# Rb2S (antifluorite): setting mean nearest-neighbour distance by pressure

Search over pressure for Rb2S (antifluorite). Target mean nearest-neighbour distance: 3.2065 Å ± 0.0100 Å. Method r2SCAN+rVV10, program VASP. The available settings are 0, 2, 4 and 6 GPa, and no others can be run.

Starting at 0 GPa: 3.3415 Å. Current result: too high. Because pressure usually brings the atoms closer together, 4 GPa is the setting to try next. The run gives 3.1761 Å. Next setting 2 GPa, between 0 GPa and 4 GPa. Result: 3.2450 Å. 2 GPa and 4 GPa are adjacent settings whose results enclose 3.2065 Å. Neither is within tolerance, so the search stops without a match. 4 GPa is nearer, at 3.1761 Å. By linear interpolation the target would be reached at about 3.1 GPa.

The table gives all runs described here, in chronological order.

| pressure (GPa) | mean nearest-neighbour distance (Å) |
|---|---|
| 0 | 3.3415 |
| 4 | 3.1761 |
| 2 | 3.2450 |